Picking one of the crystals that contain indium by its bulk modulus

The task was to find a crystal with a bulk modulus of 26.5 GPa, within 3.0 GPa, among 9 crystals that contain indium. Calculations used MACE-MPA-0+D3(BJ) in MACE, one crystal after another. The table shows the mean nearest-neighbour distance of the candidates, as found in earlier calculations.

| candidate | structure | mean nearest-neighbour distance (Å) |
|---|---|---|
| In2Cu2TeS3 | C2 | 2.38 |
| InAlSb2 | P-4m2 | 2.70 |
| Zn3In3AsP2Te3 | Cm | 2.49 |
| GaInS2 | C2/m | 2.40 |
| GaIn3Se2S2 | P3m1 | 2.56 |
| In4PN3 | P-43m | 2.23 |
| Zn2AlGa2InO8 | Cm | 1.95 |
| In2TeSe | P6_3mc | 2.75 |
| AlGa2In9Se12 | P31m | 2.61 |

The choice followed earlier results for crystals that contain indium. In these, the bulk modulus was mostly lower where the mean nearest-neighbour distance was larger.

First came InAlSb2. Its bulk modulus was 51.6 GPa. The result was above the target. We chose In2TeSe, whose mean nearest-neighbour distance was larger at 2.75 Å. It gave 24.8 GPa. This crystal met the target of 26.5 GPa. The search ended.